Finding the biaxial strain in the (100) plane that gives Al2Ga2SnO8 (C2/m) a target volume per atom

The target here is a volume per atom of 11.113 Å³ for Al2Ga2SnO8 (C2/m), accepted within 0.010 Å³. Runs at different values of the biaxial strain in the (100) plane are calculated with PBEsol in the unnamed plane-wave code until one meets it. No run can be made at settings other than -1, 0, +1 and +2 %.

The starting point is 0 %, and the result there is 11.212 Å³.

So far the value is too high. It is known that stretching a crystal usually gives it more volume, and this points to −1 % as the next setting. The run there returns 11.117 Å³. This value matches 11.113 Å³ within the tolerance, which ends the search.